### Search over thickness of a film with (100) faces for a target net spin moment per atom in Mn2AlB2 (Cmmm)

The thickness of a film with (100) faces is sought at which Mn2AlB2 (Cmmm) has a net spin moment per atom of 0.51 μB (tolerance 0.01 μB). Runs are done with PBE in VASP. Calculations are restricted to the settings 5.8, 7.2, 8.7 and 10.1 Å.

Starting at 5.8 Å, the result is 0.75 μB. Setting 8.7 Å was chosen next. The first run, at the end of the available range, had given a value above the target, which leaves only settings on one side. The run with 8.7 Å gives 0.58 μB. The value moved toward the target without reaching it. A run further on, at 10.1 Å, yields 0.52 μB. This agrees with the target within tolerance, which ends the search.